## Worked example: which strain along [001] under uniaxial stress yields the wanted density for AlCu (C2/m)

The task is to find the strain along [001] under uniaxial stress that brings the density of AlCu (C2/m) to 5.536 g/cm³, within 0.007 g/cm³. Each run is a calculation with LDA in VASP. The calculations are limited to the settings 0, +1.5, +3 and +4.5 %.

At 0 %, the calculation gives 5.667 g/cm³. The value so far is too high. We know that stretching a crystal usually lowers its density. This tells us which side to search. The next setting is +1.5 %, and it gives 5.624 g/cm³. A linear estimate from the last two runs gives about +4.6 %. The nearest setting we can use is +4.5 %. There the value is 5.535 g/cm³. That is close enough to 5.536 g/cm³. No further run is needed.